### Data for crystals of space group C222: locating a given density of states near the Fermi level

Among 11 crystals of space group C222, one with a density of states near the Fermi level of 0.298 states/eV per atom is wanted, to within 0.020 states/eV per atom. The density of states near the Fermi level is obtained for each candidate in turn with r2SCAN, using VASP 6.6.1. All crystal structures were relaxed beforehand with PBE. Each candidate is listed below together with its mean atomic mass, which is already known.

```
candidate  mean atomic mass (u)
NbSi2O6                   27.23
In2SbP                    95.59
TiTa2Si6                  64.25
HfNb2O6                   51.14
Cr2MoPb6                 160.35
HfV2O6                    41.82
CuAuSn8                  121.02
ZrTa2Si6                  69.07
WGe2O6                    47.23
Ta2NbGe6                  98.95
Ta2MoSi6                  69.60
```

The choice is guided by earlier results for crystals of space group C222: within that group, those with a higher mean atomic mass mostly show a higher density of states near the Fermi level.

The first calculation, for WGe2O6, yields 0.189 states/eV per atom. This is too low, so the next candidate has a higher mean atomic mass: Ta2MoSi6, with 69.60 u. It gives 0.286 states/eV per atom. Being within the tolerance, this crystal satisfies the search, and no further candidates are examined.